Among 12 crystals of space group F-43m, the aim is to find one with a Young's modulus of 280 GPa, within 10 GPa. The Young's modulus is calculated with PET-OMAD-S in UPET 0.3.1, one candidate at a time. The mean nearest-neighbour distance of every candidate is known from earlier calculations. The following table collects these values.

<table>
<tr><th>candidate</th><th>mean nearest-neighbour distance (Å)</th></tr>
<tr><td>Si7GeC8</td><td>1.89</td></tr>
<tr><td>Li2AuGe</td><td>2.66</td></tr>
<tr><td>MgZrGaRu</td><td>2.78</td></tr>
<tr><td>Li2CuGe</td><td>2.54</td></tr>
<tr><td>Be5Pd</td><td>2.23</td></tr>
<tr><td>Be5Co</td><td>2.14</td></tr>
<tr><td>Li2InAu</td><td>2.79</td></tr>
<tr><td>Li2MgCd</td><td>2.89</td></tr>
<tr><td>HfSi5N8</td><td>1.86</td></tr>
<tr><td>ZnIn4HgS8</td><td>2.49</td></tr>
<tr><td>TiSn5N8</td><td>2.07</td></tr>
<tr><td>Li2InPd</td><td>2.73</td></tr>
</table>

Earlier work on crystals of space group F-43m links the mean nearest-neighbour distance to the Young's modulus inversely. Where the mean nearest-neighbour distance is larger, the Young's modulus mostly falls. This guides the selection.

The calculation begins with Li2MgCd and yields 39 GPa. Too low a value calls for a smaller mean nearest-neighbour distance. The candidate Be5Co, with 2.14 Å, is calculated next and gives 275 GPa. This is the crystal that was looked for. No further candidate needs to be examined.